Calculations with r2SCAN in GPAW are used to find at which thickness of a hydrogen-capped film with (110) faces the minimum direct gap of SiGe (zinc blende) comes to 1.026 eV, within 0.030 eV. Only the settings 4, 9.9, 15.9 and 21.8 Å can be used.

We start at 4 Å. The result is 2.436 eV. The search started at an end of the range. That result is too high. The remaining settings all lie on one side. We run 9.9 Å next and obtain 1.321 eV. The step helped but was not enough. A run further on, at 15.9 Å, gives 1.110 eV. The direction was right, the step too short. We continue to 21.8 Å and get 1.028 eV. This lies within the tolerance. The search stops here, after four runs.